## Selection from crystals that contain selenium by effective hole mass

Which of 15 crystals that contain selenium has an effective hole mass of 0.190 mₑ, within 0.020 mₑ? The effective hole mass is calculated for one candidate at a time with GLLB-SC in GPAW 26.7.0. The crystal structures had been relaxed beforehand with r2SCAN. The band gap of each candidate is known from previous calculations:

```
candidate,band gap (eV)
Zn3HgSeS3 (P3m1),1.806
TlBiSe2 (R-3m),0.795
Cd4TeSe2S (Cm),1.029
ZnGa2Se4 (I-4),2.602
ZnPbSeS (Pmm2),1.153
Zn2CdSe3 (P3m1),1.651
BeSe (P4_2/mnm),4.675
Ga2TeSe2 (P1),2.095
ZnCd3HgSe5 (Cm),0.943
Mg3Zn2CdSe3S3 (P31m),3.186
Cd4TeSe2S (Pmm2),1.064
Cd5SeS4 (Cm),2.001
NbCu3Se2S2 (Cmm2),2.454
CdPbSe2 (I4/mcm),0.614
Zn4TeSeS2 (Cm),1.747
```

Earlier results for crystals that contain selenium show that those with a larger band gap mostly have a larger effective hole mass. This guides the choice.

The search starts with BeSe, which gives 0.581 mₑ.

This is too high, so the next candidate has a smaller band gap: Zn2CdSe3, with 1.651 eV. It gives 0.353 mₑ.

Too high. The next choice is TlBiSe2, whose band gap is smaller at 0.795 eV. It yields 0.199 mₑ.

This crystal meets the criterion, so no further candidates are checked.